Search over the strain along [110] under uniaxial stress for a target volume per atom in Rb3K3Au2O2 (P-4m2)

We determine the strain along [110] under uniaxial stress at which the volume per atom of Rb3K3Au2O2 (P-4m2) reaches 32.583 Å³ within 0.030 Å³, using SevenNet-l3i5 calculations in SevenNet. Calculations are available only at the following settings: -2.4, -1.2, 0, +1.2 and +2.4 %.

At 0 %, the initial calculation yields 32.760 Å³.

It is known that stretching a crystal usually gives it more volume. As the value so far is too high, the search moves to −1.2 %, which gives 32.591 Å³.

The target of 32.583 Å³ is thus reached within tolerance after two runs.